Strain along [110] under uniaxial stress required for a target minimum direct gap in CaC2 (I4/mmm)

The aim was a minimum direct gap of 4.18 eV for CaC2 (I4/mmm), with a tolerance of 0.02 eV, reached by varying the strain along [110] under uniaxial stress. All runs were done in GPAW at the GLLB-SC level. The crystal structures had been relaxed with r2SCAN before these calculations. Runs were available for -3, -1.5, 0, +1.5 and +3 %, and only for these.

Starting at -3 %, the calculation returned 3.84 eV. Next came 0 %, which gave 4.10 eV. It was chosen because the first run, made at an extreme setting, had given a value that was too low, leaving settings on one side only. A straight line through the last two runs reached the target at about +0.9 %. The nearest available setting was +1.5 %, which gave 4.13 eV. A linear estimate from the last two runs put the target at about +4.0 %. The run was made at +3 %, the closest setting available, and gave 4.17 eV. This was within the tolerance, and the search ended after four runs.